The question is which of 12 crystals that contain selenium has a volume per atom of 23.7 Å³ to within 0.5 Å³. The volume per atom is obtained candidate by candidate from r2SCAN calculations in GPAW.

The table below gives the mean atomic mass of each candidate, which is already known.

| candidate | structure | mean atomic mass (u) |
|---|---|---|
| ZnCd3Te2SeS | Pm | 96.11 |
| AlCuSeS | Pmm2 | 50.39 |
| MgPb2Se3 | P-3m1 | 112.60 |
| Zn6Te4SeS | C222 | 84.48 |
| Sn2PbTe2Se | P3m1 | 129.80 |
| Hg6Te4SeS | C222 | 152.08 |
| Zn4TeSe3 | P-43m | 78.25 |
| Zr4SeC2S | P-6m2 | 62.49 |
| Cd2Ge2Te2SeS | Pmm2 | 92.04 |
| GeSnSe4 | I-4 | 84.54 |
| Zn2TeSe | P-4m2 | 84.33 |
| AlGaCu2Te2Se2 | C2 | 79.62 |

Earlier results for crystals that contain selenium show that those with a higher mean atomic mass mostly have a larger volume per atom, and we use this to guide the choice of the next candidate.

1. We start with Hg6Te4SeS and obtain a volume per atom of 32.9 Å³.
2. The value is too high. A lower mean atomic mass should help, so we take ZnCd3Te2SeS, whose mean atomic mass is 96.11 u, and obtain 29.2 Å³.
3. Since the result is above the target, we turn to a crystal with a lower mean atomic mass, namely Zr4SeC2S (62.49 u). It gives 16.0 Å³.
4. On a straight line through the last two points, the target corresponds to a mean atomic mass of about 82.10 u. We therefore take Zn2TeSe, whose mean atomic mass of 84.33 u is the closest left, and obtain 25.3 Å³.
5. A linear estimate based on the last two results gives a mean atomic mass of about 80.57 u, and AlGaCu2Te2Se2, with 79.62 u, is closest among the remaining candidates. Its result is 24.5 Å³.
6. That is too high, so the next candidate should have a lower mean atomic mass: Zn4TeSe3, with 78.25 u, which gives 24.0 Å³.

This crystal satisfies the target of 23.7 Å³, which ends the search.